**Pressure required for a target volume per atom of AlIr (CsCl type)**

At which pressure does the volume per atom of AlIr (CsCl type) reach 13.398 Å³, within 0.020 Å³? Calculations with r2SCAN in GPAW 26.7.0 answer this. Settings other than 0, 1.5, 3 and 6 GPa are not available.

At 0 GPa, the first result is 13.479 Å³.

The value so far is too high. Since pressure lowers the volume per atom, the next setting is 1.5 GPa, which gives 13.399 Å³. The result is within the tolerance, so the search stops here, after two runs.